For CoPtO2 (R-3m) we ask which shear strain between [1-100] and [11-20] gives a mean nearest-neighbour distance of 1.9117 Å within 0.0005 Å. The answer comes from a series of r2SCAN calculations carried out in the unnamed plane-wave code. Only 0, +1.5, +3 and +4.5 % can be chosen as settings for a run.

At 0 %, the starting point, the result is 1.9208 Å. With the first run at one end of the range giving too high a value, the search can only continue toward the other end. The next step is +3 %, which yields 1.9145 Å. From the last two runs, a straight line suggests +4.3 %. We take the nearest available setting, +4.5 %, and obtain 1.9115 Å. With this, we are within the tolerance of the target, and no further runs are needed.

Here are the runs from this section once more, in the order in which they were done.

```
strain (%),mean nearest-neighbour distance (Å)
0,1.9208
3,1.9145
4.5,1.9115
```